To find which of 15 crystals of space group Imma has a formation energy within 0.080 eV/atom of -0.361 eV/atom, I calculated the candidates in turn with SevenNet-0, using SevenNet.

I already had the volume per atom of every candidate from previous calculations, listed below.

```
candidate  volume per atom (Å³)
GaInCdO4                 13.202
WMoSi4                   13.661
SrPtRu                   19.915
TiIn                     19.750
ZnGeSnO4                 13.386
AlBiO3                   11.040
SrHfO3                   13.921
YAlSe3                   24.019
LiCuAg                   16.890
Sn2BiSbO7                13.825
HfMnCo                   14.007
Zr2CO                    12.703
HfVW                     17.440
SrNiPt                   18.791
MgSn2O4                  14.161
```

The choice was guided by earlier results on crystals of space group Imma: those with a larger volume per atom mostly also have a higher formation energy. I started with SrPtRu, whose formation energy came out at -0.277 eV/atom. Too high. Next I took TiIn, whose volume per atom is smaller (19.750 Å³), and got -0.100 eV/atom. The result for TiIn moved away from the target, against the rule of thumb, so the volume per atom clearly isn't all that counts. I carried on with the search. With the value above the target, a candidate with a smaller volume per atom is needed, and SrNiPt (18.791 Å³) gives -0.407 eV/atom. So this is the crystal I was looking for, and I stopped after three runs.